The aim of this part of the work was to locate the strain along [001] under uniaxial stress for which the density of Ba2HfRuO6 (Fm-3m) equals 7.678 g/cm³ within a tolerance of 0.005 g/cm³. The calculations were carried out with MACE-MPA-0 in MACE 0.3.16. Since runs are possible only at -0.75, 0, +0.75 and +1.5 %, the answer is restricted to these values.

An initial calculation at 0 % yields 7.662 g/cm³.
It is known that stretching a crystal usually lowers its density. As the current result was too low, this pointed to -0.75 % as the next setting, and the run there gave 7.689 g/cm³.
The target of 7.678 g/cm³ falls between the results obtained at -0.75 % and 0 %, which are neighbours among the available settings. Neither result is within the tolerance, however, and the search therefore found no setting. The closest is -0.75 %, which gave 7.689 g/cm³, while linear interpolation puts the crossing at about -0.44 %.